This search asks which of 14 crystals of two elements has a density of 2.83 g/cm³ to within 0.30 g/cm³. Candidates are calculated one by one with PET-OMat-S, using UPET 0.3.1.

The known mean atomic mass of each candidate is given in the following table.

| candidate | mean atomic mass (u) |
|---|---|
| ZrSe2 (fluorite) | 83.06 |
| Fe7Sn4 (P-6m2) | 78.70 |
| LaMg (CsCl type) | 81.61 |
| BeTe (wurtzite) | 68.31 |
| CuRh (Pmma) | 83.23 |
| Nb4C3 (R-3m) | 58.24 |
| TiNb (R-3m) | 70.39 |
| Si7C (Pm) | 26.08 |
| Mn2Fe3 (Immm) | 55.48 |
| Sc3Zn (Cu3Au type) | 50.06 |
| Nb2Cu3 (P4/nmm) | 75.29 |
| CrC (rock salt) | 32.00 |
| Al6S7 (P2_1/m) | 29.72 |
| RuOs (P-6m2) | 145.65 |

In earlier results for crystals of two elements, a higher mean atomic mass usually came with a higher density. The search makes use of this.

The search begins with CrC. Its calculated density is 6.31 g/cm³. The result is above the target. Next is Si7C, with a lower mean atomic mass of 26.08 u, which gives 2.48 g/cm³. Since the value is too low, we move to Al6S7, which has a higher mean atomic mass (29.72 u). The result is 2.65 g/cm³. So this is the crystal that matches the target of 2.83 g/cm³, and the search ends.